The thickness of a film with (101) faces at which ZrO2 (P4_2/nmc) reaches a given electron affinity

The runs below search for the thickness of a film with (101) faces that gives ZrO2 (P4_2/nmc) an electron affinity of 3.19 eV, allowing 0.01 eV either way. They were done with PBEsol in the unnamed plane-wave code. The data set contains runs for 5.9, 8.8, 11.8 and 14.7 Å, and for no other settings.

Starting at 8.8 Å, the calculation gives 3.17 eV. Since the value is too low and the direction is not yet known, a second run is made at 5.9 Å. The result is 3.04 eV. The direction was wrong, so the next setting is 14.7 Å, on the opposite side. The result is 3.21 eV. Since the results at 8.8 Å and 14.7 Å lie on either side of the target, a run is made at 11.8 Å in between. The result is 3.19 eV. Since this falls within the tolerance, the search is complete.